### Which of the crystals that contain calcium has the wanted Debye temperature

Here is a search problem. Which of these 11 crystals that contain calcium has a Debye temperature of 523.00 K to within 8.00 K? We answer it with MACE 0.3.16 at the MACE-MPA-0 level, one candidate after another. Earlier calculations give the volume per atom for each candidate, as listed here.

```
candidate,structure,volume per atom (Å³)
CaMgPt3O8,R3m,12.82
CaMg9Fe2,P6/mmm,21.53
CaMoSnO6,P312,13.92
Ca4Se3SO12,Pm,14.84
CaRu2PbO6,Imm2,12.34
CaMgCr4O8,F-43m,11.56
CaMgMn3O8,Cm,11.37
SrCaHf2O6,P4/mmm,14.00
CaMg3CdO5,Imm2,11.46
Ca2SeSO6,Pmn2_1,14.65
SrCaZn5Ni5,Cmm2,16.00
```

Earlier results for crystals that contain calcium show that those with a larger volume per atom mostly have a lower Debye temperature. We use this to guide the choice.

1. The first candidate is SrCaHf2O6. Its Debye temperature comes out as 494.55 K.
2. Since the result is too low, CaRu2PbO6 comes next. Its volume per atom of 12.34 Å³ is smaller. The calculation gives 358.56 K.
3. This time the rule of thumb failed: CaRu2PbO6 took us further from the target. The volume per atom alone does not decide the outcome. Being below the target, the result points to a smaller volume per atom. For CaMgMn3O8 (volume per atom 11.37 Å³), the calculation gave 525.23 K.

That matches the target of 523.00 K, so the search ends with this crystal.